**Target density of Ga2TeSe2 (P1): scan over biaxial strain in the (001) plane**

The question was at which biaxial strain in the (001) plane the density of Ga2TeSe2 (P1) would come to 4.90 g/cm³, with a tolerance of 0.02 g/cm³. Calculations with r2SCAN in VASP were used to answer it. Only the settings -2.4, 0, +1.2 and +2.4 % were accessible to the calculations.

The search began with a run at 0 % and a result of 5.11 g/cm³. Because stretching a crystal usually lowers its density, a value that was too high pointed towards +2.4 %. The run at +2.4 % gave 4.91 g/cm³. The value fell within the tolerance around the target of 4.90 g/cm³, which ended the search.